To find which of 10 crystals that contain lithium reaches a transverse speed of sound of 3.4 km/s within 0.1 km/s, the transverse speed of sound is calculated for one candidate after another with LDA in SIESTA.

The table lists the volume per atom of every candidate, taken from earlier calculations.

| candidate | structure | volume per atom (Å³) |
|---|---|---|
| NaLiCl2 | P4/mmm | 18.4 |
| Li2CuPb | F-43m | 15.6 |
| Li2TaNbO6 | R3 | 10.2 |
| Li2CuGe | F-43m | 12.4 |
| LiInSe2 | P3m1 | 24.9 |
| BaCaLi2H6 | Fm-3m | 10.6 |
| LiYCu4 | F-43m | 13.9 |
| BaLi2S2 | P-3m1 | 21.6 |
| Li2CuSn | F-43m | 14.5 |
| LiCoIrSi | F-43m | 10.8 |

In earlier results for crystals that contain lithium, the transverse speed of sound is mostly lower when the volume per atom is larger. This is used to choose the next candidate.

The first candidate is Li2CuGe, with a calculated transverse speed of sound of 3.2 km/s. To bring the value up, BaCaLi2H6 is taken next, with a smaller volume per atom of 10.6 Å³. It gives 4.1 km/s. A straight line through the last two results puts the target at a volume per atom of about 12.0 Å³. Of the remaining candidates, LiCoIrSi comes nearest, with 10.8 Å³. It gives 3.3 km/s. The target value 3.4 km/s is met by this crystal, and the search stops.